We want to know the share of Zn replaced by Mg for which the formation energy of ZnSiN2 (Pna2_1) comes to −1.2484 eV/atom within 0.0200 eV/atom. Calculations with MACE-MPA-0, carried out in MACE 0.3.16, will tell us. The set of possible settings is fixed: runs can be made at 0, 25, 50, 75 and 100 %, but not at any other value.

At 50 %, where we start, the calculation gives −1.0503 eV/atom. Because the result is too high and a single run says nothing about the direction, we add a run at 0 %. The result is −0.8436 eV/atom. The linear estimate based on the last two runs is about 98 %. Since 100 % is the nearest setting we have, we run there and find −1.2378 eV/atom. That is close enough to the target of −1.2484 eV/atom, and the search stops after three runs.